The question here is at which thickness of a film with (001) faces the mean nearest-neighbour distance of Cu (fcc) reaches 2.4887 Å, within 0.0020 Å. It is answered with PET-OMAD-S calculations in UPET. Calculations for this entry are available only at 3.6, 7.1, 10.7 and 14.3 Å.

The first run, at 14.3 Å, gives 2.5044 Å.

Too high at the extreme setting, so the next run moves inward. At 7.1 Å the result is 2.4881 Å.

With this the result falls inside the tolerance, so no further runs are needed.